**Finding the biaxial strain in the (0001) plane at which AlCuO2 (R-3m) reaches a given density**

Search for the biaxial strain in the (0001) plane that brings the density of AlCuO2 (R-3m) to 5.16 g/cm³, within 0.01 g/cm³, using PBEsol calculations in Quantum ESPRESSO. Possible settings for the runs: -0.5, 0, +0.5 and +1 % only.

Began at 0 % and got 5.12 g/cm³. -0.5 % next, because the value is too low and stretching a crystal usually lowers its density. Result: 5.17 g/cm³. Inside the tolerance, so search finished. Total: two runs.